Calculations with G0W0@PBEsol, performed with VASP, are used to establish at which strain along [0001] under uniaxial stress the minimum direct gap of AlGa3P4 (P3m1) comes to 2.361 eV within 0.020 eV. The geometries had been obtained in advance by relaxation with PBEsol. The settings open to calculation are restricted to -2, -1, 0, +1 and +2 %.

At 0 %, the first run yields 2.300 eV. The result lies below the target, and one run does not indicate the direction of change. A second run is therefore made at -1 %, giving 2.216 eV. A linear estimate from the last two runs places the target at about +0.7 %. The run is therefore made at +1 %, the nearest available setting, and yields 2.372 eV. The tolerance is thereby met, and no further runs are needed.